At which strain along [11-20] under uniaxial stress does the mean nearest-neighbour distance of TiPdGe (P-62m) reach 2.529 Å, within 0.002 Å? Calculations with PBEsol in VASP answer the question. Calculations are available only at -3, -2, -1 and 0 %.

A first run at 0 % yields 2.550 Å.

The value found up to this point is too high. Stretching a crystal usually moves its atoms apart, so the search moves to −1 %, where the result is 2.539 Å.

A straight line through the last two runs reaches the target at about −1.9 %. The nearest available setting is −2 %, which gives 2.529 Å.

The result is within the tolerance, and with that the search is complete after three runs.